Which of 10 crystals that contain zinc has a band gap of 2.29 eV, within a tolerance of 0.08 eV? To answer this, the band gap is computed for each candidate in turn with PBE in CP2K 2026.2. The crystal structures used in these calculations had previously been relaxed with r2SCAN. Each candidate's mean atomic mass has been determined previously and is shown below.

```
candidate	mean atomic mass (u)
Mg3Zn3Al4N8 (C2)	27.2
ZnSe (wurtzite)	72.2
ZnPbSeS (P6_3mc)	95.9
MgZn (Pmma)	44.8
ZnCd5Te6 (C2/m)	116.1
Zn3Ag3Si2 (Pmm2)	72.0
Zn2GeSnO6 (C2/m)	41.8
TiZnAg2 (Heusler)	82.2
Zn4Cd2Te3S3 (Cm)	80.4
Mg4Zn3O7 (C2/m)	29.0
```

The choice of candidates rests on earlier findings for crystals that contain zinc, according to which their mean atomic masses and band gaps mostly vary in opposite directions.

For Zn4Cd2Te3S3, the first candidate, the band gap is found to be 0.50 eV. As the result is too low, Mg4Zn3O7 is chosen next, its mean atomic mass of 29.0 u being lower. It produces 2.24 eV. The value lies within the tolerance of the target, and the crystal sought has been identified after two runs.